## Matching a chosen minimum direct gap within a set of crystals that contain tin

The question here is which of 11 crystals that contain tin has a minimum direct gap of 4.61 eV, within 0.10 eV. We calculate the minimum direct gap one candidate at a time, with TASK in GPAW 26.7.0. Before these calculations, the crystal structures had been relaxed with HSE06. Each candidate's mean atomic mass is available from the outset and is listed below.

```
candidate                  mean atomic mass (u)
SnS2 (Fd-3m)                                 61
SnO2 (rutile)                                50
BaSnO3 (cubic perovskite)                    61
Ca2SnO4 (I4/mmm)                             38
SnPb5S6 (C2/m)                              112
MgSnO3 (cubic perovskite)                    38
SnS (Cmcm)                                   75
BaSrSnO4 (Cmc2_1)                            58
SnPb5Te6 (C2/m)                             160
Ba2SnO4 (I4/mmm)                             65
CaSnO3 (cubic perovskite)                    41
```

Previous results for crystals that contain tin show minimum direct gap mostly decreasing as mean atomic mass increases, so the candidates are chosen with that in mind. First up is BaSnO3. The calculation gives a minimum direct gap of 2.91 eV. Below target. Going to a lower mean atomic mass, we calculate Ca2SnO4 (38 u) and get 5.34 eV. From the last two results, a linear estimate gives a mean atomic mass of about 45 u. CaSnO3, at 41 u, is the closest remaining candidate, and the calculation gives 4.56 eV. The result lies within the tolerance, which makes this crystal the answer.